To find the biaxial strain in the (0001) plane that gives LiAlO2 (R-3m) a minimum direct gap of 7.2 eV (within 0.1 eV), I ran the unnamed code with r2SCAN at several settings. I didn't relax the structures with the method used here. They had been relaxed with PBEsol beforehand. The calculations can only be done at -2.4, -1.2, 0, +1.2 and +2.4 %, so those are the values to pick from.

The starting point was 0 %, which gave 7.5 eV. The value was too high. With one point I didn't know the direction, so I tried +1.2 %. That gave 7.2 eV. This lies within the tolerance of the target. The search took two runs.